Search for the strain along [110] under uniaxial stress that brings the volume per atom of RbBr (CsCl type) to 33.35 Å³, within 0.02 Å³. The values are calculated with PBEsol in Quantum ESPRESSO. Runs can be made only at 0, +0.75, +1.5 and +2.25 %. Settings in between cannot be run.

A first calculation at +1.5 % yields 33.60 Å³.

Because stretching a crystal usually gives it more volume and the current value is too high, the next setting to try is 0 %. This yields 33.36 Å³. This lies within the tolerance. The search ends.